# As (I4_132): shortest interatomic distance against pressure

Exercise: at which pressure does the shortest interatomic distance of As (I4_132) reach 2.332 Å, within 0.010 Å? We answer this with PBEsol calculations in the unnamed code. Consider only -2, -1, 0, 0.3, 0.7, 1.5, 3, 7.5 and 10 GPa, since runs at any other setting are not possible here.

A first calculation at 0 GPa gives 2.440 Å. With the value too high, the next setting is chosen on the side indicated by the fact that pressure usually brings the atoms closer together. This is 0.7 GPa, and the result is 2.423 Å. From the last two runs, a linear estimate gives 4.45 GPa. The run at the nearest setting, 3 GPa, yields 2.376 Å. The last step went the right way but not far enough. The next run is at 10 GPa, further on, and gives 2.271 Å. Drawing a straight line through the last two results puts the target near 5.93 GPa. The closest setting available is 7.5 GPa. It gives 2.305 Å. The search ends without a setting that meets the target 2.332 Å. The results for the neighbouring settings 3 GPa and 7.5 GPa bracket it, yet both lie outside the tolerance. Setting 7.5 GPa comes closest, with 2.305 Å. By linear interpolation, the target would be reached at about 5.79 GPa.